At which thickness of a film with (100) faces does the minimum direct gap of Ag3AsS4 (Pmn2_1) reach 1.401 eV, within 0.030 eV? Runs with r2SCAN in the unnamed code answer this. The choice is limited to 3.9, 7.7, 11.6 and 15.5 Å, since calculations are possible at these settings and at no others.

Starting at 15.5 Å, the result is 1.326 eV.

The opening run, at the extreme setting, gave a value below the target. That leaves settings on a single side, and 11.6 Å came next, with a result of 1.412 eV. Since the result is within the tolerance, the search ends.